Among 15 crystals that contain titanium, the aim is to find one with an elastic constant C33 of 67.17 GPa, within 10.00 GPa, calculating one candidate at a time with PET-MAD-S 1.6 in UPET 0.3.1. Listed in the following table is the volume per atom of each candidate, as obtained in earlier calculations.

```json
[
  {"candidate": "HfTi2Nb2N5", "structure": "R-3m", "volume per atom (Å³)": 10.49},
  {"candidate": "TiAl2Rh", "structure": "P3m1", "volume per atom (Å³)": 15.35},
  {"candidate": "ZrHfTi2N4", "structure": "R-3m", "volume per atom (Å³)": 10.73},
  {"candidate": "HfTi2N3", "structure": "P-3m1", "volume per atom (Å³)": 10.28},
  {"candidate": "Ba3TiSn2O9", "structure": "P-3m1", "volume per atom (Å³)": 13.65},
  {"candidate": "Ti2VAlO8", "structure": "I-4", "volume per atom (Å³)": 9.38},
  {"candidate": "Ti2Ta2VC5", "structure": "R-3m", "volume per atom (Å³)": 10.31},
  {"candidate": "ZrTiPd2Sn2", "structure": "P-4m2", "volume per atom (Å³)": 20.53},
  {"candidate": "TiIr2W", "structure": "P4/mmm", "volume per atom (Å³)": 14.98},
  {"candidate": "TiZnI6", "structure": "R-3", "volume per atom (Å³)": 33.80},
  {"candidate": "KTiCuN2", "structure": "P-4m2", "volume per atom (Å³)": 16.00},
  {"candidate": "Ti2GaC", "structure": "R-3m", "volume per atom (Å³)": 13.63},
  {"candidate": "Ti7NbS8", "structure": "P-6m2", "volume per atom (Å³)": 15.02},
  {"candidate": "ScTi5", "structure": "P-62m", "volume per atom (Å³)": 18.56},
  {"candidate": "CsTi2PC", "structure": "P4mm", "volume per atom (Å³)": 24.40}
]
```

Among crystals that contain titanium, a larger volume per atom has mostly gone with a lower elastic constant C33 in earlier results, and the choice of candidates follows this. A first calculation for TiAl2Rh yields 277.13 GPa. With the value too high, CsTi2PC follows, having a larger volume per atom of 24.40 Å³. It gives 64.69 GPa. Since the result is close enough to the target of 67.17 GPa, this is the crystal sought, found after two runs.